There are 10 crystals that contain gallium to choose from. The target is a maximum zone-centre phonon frequency without LO shift of 654.08 cm⁻¹, with a tolerance of 20.00 cm⁻¹. The candidates are calculated one after another with PET-OMat-S in UPET 0.3.1. For each candidate, the bulk modulus is already known from earlier work. The table shows these values.

<table>
<tr><th>candidate</th><th>bulk modulus (GPa)</th></tr>
<tr><td>Al5GaN6 (P-6m2)</td><td>186.6</td></tr>
<tr><td>RbGa6Au4 (P-6m2)</td><td>61.4</td></tr>
<tr><td>GaIn2Sb2As (I-4m2)</td><td>41.9</td></tr>
<tr><td>Sc2AlGaN4 (I-4)</td><td>154.5</td></tr>
<tr><td>Al3Ga4N7 (R3m)</td><td>177.4</td></tr>
<tr><td>Al3Ga3As2N4 (Cm)</td><td>114.6</td></tr>
<tr><td>Al2Ga3Sb3P2 (Cm)</td><td>55.9</td></tr>
<tr><td>LaTiGa4 (P6/mmm)</td><td>76.2</td></tr>
<tr><td>Al3Ga2As3P2 (Cm)</td><td>69.3</td></tr>
<tr><td>AlGaSbAs (P3m1)</td><td>54.0</td></tr>
</table>

We use a trend to guide the search. For crystals that contain gallium, earlier results link a higher bulk modulus to a higher maximum zone-centre phonon frequency without LO shift in most cases.

I started with Al2Ga3Sb3P2. The calculation gives 390.11 cm⁻¹. Since the value is too low, the search moves to a higher bulk modulus. The next candidate is Al3Ga3As2N4, with 114.6 GPa. It gives 588.62 cm⁻¹. The value lies below the target. A crystal with a higher bulk modulus is therefore next. This is Sc2AlGaN4, at 154.5 GPa. The result is 628.31 cm⁻¹. A linear estimate from the last two results gives a bulk modulus of about 180.4 GPa. The closest remaining candidate is Al3Ga4N7, at 177.4 GPa. Its result is 778.07 cm⁻¹. After four runs, no matching crystal was found. The search rule and the earlier results set the expected bulk modulus between 154.5 GPa and 177.4 GPa. However, no untried candidate has a bulk modulus in this interval. The nearest result belongs to Sc2AlGaN4, with a value of 628.31 cm⁻¹.